For ZrHfO4 (Pc), the biaxial strain in the (001) plane giving a band gap of 6.075 eV within 0.008 eV is located with HSE06@PBE calculations in GPAW. Structural relaxation was carried out beforehand with r2SCAN. The accessible settings are limited to -2.4, -1.6, -0.8 and 0 %.

The calculation at 0 % comes first and gives 5.913 eV. The first run, at the limit of the available settings, gave too low a value. Only the settings on one side are left, and -1.6 % is tried next: 6.040 eV. A linear estimate from the last two runs puts the target at about -2.04 %. The nearest setting available is -2.4 %, which gives 6.074 eV. The result matches the target of 6.075 eV within tolerance, and no further runs are needed.